### Longitudinal speed of sound of crystals that contain silver: search for a target value

The search looks among 12 crystals that contain silver for one with a longitudinal speed of sound of 3.197 km/s, within 0.070 km/s. Candidates are calculated one by one with r2SCAN in VASP 6.6.1. For each candidate, the mean atomic mass is known in advance:

| candidate | mean atomic mass (u) |
|---|---|
| GaAgTe2 (P-4m2) | 108 |
| InAgTeSe (I2_12_12_1) | 107 |
| Cs2AgBiBr6 (Fm-3m) | 106 |
| Cu3Ag (Cu3Au type) | 75 |
| MgScAg2 (Heusler) | 71 |
| BeAg2GeS4 (I-42m) | 53 |
| CuAg3 (Cu3Au type) | 97 |
| Cs2AgAsBr6 (Fm-3m) | 93 |
| AgInTe2 (I-42d) | 119 |
| AlAg (R-3m) | 67 |
| GaInAg2Te4 (I-4) | 114 |
| Al4Ni3Ag (P4/mmm) | 49 |

Earlier data on crystals that contain silver show that the longitudinal speed of sound is mostly lower where the mean atomic mass is higher. This holds for crystals that contain silver and directs the search.

1. First, InAgTeSe is calculated: 3.323 km/s.
2. The target lies below this value, so GaAgTe2, at a higher mean atomic mass of 108 u, is calculated next: 3.436 km/s.
3. The result for GaAgTe2 moved away from the target, against the rule of thumb. So the mean atomic mass is not all that counts, and the search goes on. With the value too high, the next candidate is GaInAg2Te4, with a higher mean atomic mass (114 u). It yields 3.352 km/s.
4. Too high, so the search moves to a higher mean atomic mass. AgInTe2, with 119 u, gives 3.228 km/s.

This crystal satisfies the target, and no further candidates are needed.